The question is which pressure gives CdTe (zinc blende) a mean nearest-neighbour distance of 2.7550 Å, within a tolerance of 0.0070 Å. Each step is a calculation with PET-MAD-S 1.6, carried out in UPET. Runs are available at 0, 2, 4 and 8 GPa and at no other settings.

A first calculation at 0 GPa yields 2.8383 Å.

So far the result is too high. Physics offers a guide here: pressure usually brings the atoms closer together. Following that hint, the next run uses 2 GPa and yields 2.7936 Å.

A linear estimate from the last two runs points to roughly 3.7 GPa, so the next run uses the nearest available setting, 4 GPa, and yields 2.7579 Å.

With 2.7579 Å at 4 GPa, the target is met, and the search ends after three runs.

The table below lists every run described above, in the order in which it was carried out.

| pressure (GPa) | mean nearest-neighbour distance (Å) |
|---|---|
| 0 | 2.8383 |
| 2 | 2.7936 |
| 4 | 2.7579 |